Among 13 crystals of space group P4/nmm, one was sought with a longitudinal speed of sound of 3.649 km/s, within 0.100 km/s. The PET-OMat-S calculations, run in UPET, took one candidate at a time.

The mean nearest-neighbour distance of the candidates had been calculated before, and the values appear in the table below.

```
candidate   mean nearest-neighbour distance (Å)
NaTiAs                                    2.769
NaSrP                                     2.823
SrAg2As2                                  2.792
Mn2AlCo4Ge                                2.463
Ti2CoCu                                   2.552
HfNbN                                     2.192
GdNiSi                                    2.570
TiCuW                                     2.644
NaZnGe                                    2.782
LiBeP                                     2.341
NaAuSe                                    2.915
SmCoPF                                    2.357
ZrHfN2                                    2.248
```

Previous calculations on crystals of space group P4/nmm had shown a tendency for the longitudinal speed of sound to be lower when the mean nearest-neighbour distance was larger. That tendency guided which candidate came next. First came HfNbN, and its longitudinal speed of sound turned out to be 5.558 km/s. With the result too high, the next pick was Mn2AlCo4Ge, whose mean nearest-neighbour distance was larger at 2.463 Å. It gave 6.630 km/s. Contrary to the rule of thumb, Mn2AlCo4Ge took the value further from the target. The mean nearest-neighbour distance alone did not decide the outcome, and the search continued. Since the value was above the target, NaAuSe was tried next, with a larger mean nearest-neighbour distance of 2.915 Å. The result was 2.548 km/s. Fitting a straight line to the two latest results gave a mean nearest-neighbour distance of about 2.793 Å. The nearest remaining candidate, SrAg2As2 with 2.792 Å, yielded 3.583 km/s. The match was close enough to 3.649 km/s, and the search among the crystals ended with this one.